Matching a required work function within films that contain potassium

Using PBEsol in GPAW 26.7.0, we calculate the work function of 9 films that contain potassium in sequence until one reaches 2.7 eV within 0.1 eV.

The candidates and their mean nearest-neighbour distance, as obtained in earlier calculations, are:

```
candidate      crystal structure                     film  mean nearest-neighbour distance (Å)
KPtS6I(11-20)               P312                    9.2 Å                               2.3603
KCrS2(11-20)                R-3m                    5.4 Å                               2.4691
KSnAs(10-10)              P6_3mc                   10.7 Å                               2.8655
KFe2As2(101)              I4/mmm                    3.6 Å                               2.5127
KZnBi(100)                P4/nmm                    4.7 Å                               2.9392
K3AuGe4(100)                Pmmn                    9.9 Å                               2.7889
KCo2SbAs(100)               I4mm                    5.7 Å                               2.4987
KIn3(110)                  Fm-3m                    5.4 Å                               3.1536
K5In2Hg8(110)                  –  11 Å, In at the surface                               3.1042
```

The choice of the next candidate follows a trend seen in earlier results for films that contain potassium: a larger mean nearest-neighbour distance mostly accompanies a smaller work function.

We start with KCrS2(11-20), which gives 3.2 eV. The result exceeds the target. We turn to KFe2As2(101), whose mean nearest-neighbour distance is larger at 2.5127 Å, and obtain 4.3 eV. The rule of thumb fails for KFe2As2(101), whose result moved away from the target. The mean nearest-neighbour distance alone does not decide the outcome. Since the value lies above the target, we choose KIn3(110), a crystal with a larger mean nearest-neighbour distance (3.1536 Å). It returns 2.7 eV. The search concludes with this crystal, which matches the target.